Goal: a transverse strain of 0.98 % for YZn (CsCl type), within 0.10 %, by varying the strain along [001] under uniaxial stress. All runs use MACE-MPA-0 in MACE. Runs are possible only at -3, -1.5, +1.5 and +3 %.

The search starts at +1.5 % with a result of −0.50 %. It is known that a crystal that is stretched in one direction usually shrinks across it. As the value so far is too low, −3 % is chosen next and yields 0.97 %. The result lies within the tolerance of the target, and the search stops after two runs.